Which of 11 films that contain chlorine has an ionisation energy of 5.958 eV, within 0.060 eV? To answer this, candidates are calculated one after another with HSE06 in VASP. The calculations used crystal structures that had been relaxed beforehand with PBEsol. Earlier calculations provide the band gap of each candidate, as listed below.

```
candidate,crystal structure,film,band gap (eV)
CsCl(110),rock salt,9.8 Å,5.42
NaAgCl2(001),–,"11 Å, Na at the surface",3.27
KNa2Cl3(010),Immm,14.8 Å,6.24
AgCl(110),rock salt,3.8 Å,3.22
KCl(001),rock salt,9.4 Å,6.19
Cs2Ga2Br3Cl3(110),Fmm2,7.5 Å,3.66
Li3ICl2(100),I4/mmm,3.9 Å,4.41
Cu5Cl3F2(110),–,"9 Å, F at the surface",2.10
Sr2ICl3(010),–,"13 Å, I at the surface",4.92
Cs2GeCl6(111),Fm-3m,11.8 Å,3.70
Cd2AsCl(11-20),P3m1,4.4 Å,2.55
```

Earlier results for films that contain chlorine show that those with a larger band gap mostly have a higher ionisation energy. This was used to guide the choice of the next candidate.

Starting with Li3ICl2(100), the calculated ionisation energy is 6.111 eV.

This is too high, so a crystal with a smaller band gap is next: Cs2GeCl6(111), whose band gap is 3.70 eV. It gives 7.543 eV.

Contrary to the rule of thumb, the result for Cs2GeCl6(111) is further from the target. This means the band gap is not all that counts, and another candidate is needed. Since the value is too high, the next candidate is Cu5Cl3F2(110), with a smaller band gap of 2.10 eV. Its result is 5.963 eV.

This is within the tolerance, and the search ended after three runs with this crystal.